For Ga2AsP (P-4m2), the biaxial strain in the (001) plane is sought at which the density comes to 4.940 g/cm³ (within 0.008 g/cm³). The runs use PBEsol in VASP 6.6.1. Runs are possible only at the following settings: -3, -2, -1 and 0 %.

First run: 0 %, giving 4.775 g/cm³.

So far the value is too low, and stretching a crystal usually lowers its density. Hence the next run uses -2 %. Result: 4.885 g/cm³.

A straight line through the last two runs reaches the target at about -3.0 %. The nearest available setting is -3 %, which gives 4.945 g/cm³.

This lies within the tolerance of the target, so no further run is needed. Total: three runs.